The aim was a density of 8.88 g/cm³ for Zn2CdHg3O6 (P3m1), within 0.05 g/cm³, by varying the pressure. Calculations used PET-MAD-S 1.6 in UPET. Only 0, 3, 6, 9 and 12 GPa are available as settings for the runs.

A first calculation at 0 GPa yields 8.62 g/cm³.

The current result is too low. Because pressure raises the density, the search moved to 3 GPa, which gave 8.88 g/cm³.

The target was 8.88 g/cm³, and this result is within the tolerance. The search ended after two runs.